This section determines the biaxial strain in the (001) plane that brings the in-plane stress of SiO2 (P4_12_12) to 0.629 GPa, to within 0.070 GPa, using PET-OMAD-S as implemented in UPET. Calculations are available only at the settings -1.5, -0.75, +0.75 and +1.5 %.

At −0.75 %, the first calculation yields −0.366 GPa. The value so far is too low. Since more stretching needs more tensile stress, the next run used +1.5 %, which gave 0.630 GPa. This meets the target of 0.629 GPa within the tolerance, and the search concludes after two runs.